Screening crystals that contain molybdenum for a target Fermi velocity

I want to find, among 9 crystals that contain molybdenum, one with a Fermi velocity of 7.569 ×10⁵ m/s, within 0.200 ×10⁵ m/s. I compute the candidates one after another with LDA in SIESTA 5.4.2. For the structures, I used those obtained earlier by relaxation with PBEsol.

The table lists the known mean atomic mass of each candidate.

| candidate | mean atomic mass (u) |
|---|---|
| MoSiC (I4mm) | 45 |
| W2Mo (Fmmm) | 155 |
| CrMoN2 (R-3m) | 44 |
| NbMoCN (P3m1) | 54 |
| AgMo (WC type) | 102 |
| MnMo (Cmmm) | 75 |
| RhMo3 (P-6m2) | 98 |
| NbWMo2 (Cmmm) | 117 |
| ZrMoN2 (P-3m1) | 54 |

Among crystals that contain molybdenum, a higher mean atomic mass has mostly gone with a higher Fermi velocity in earlier results. I let this guide my choice.

The first candidate is RhMo3, which gives 3.989 ×10⁵ m/s. With the result below the target, I go to a higher mean atomic mass and calculate W2Mo (155 u). It gives 7.493 ×10⁵ m/s. At 7.493 ×10⁵ m/s, W2Mo meets the target of 7.569 ×10⁵ m/s. I needed two runs.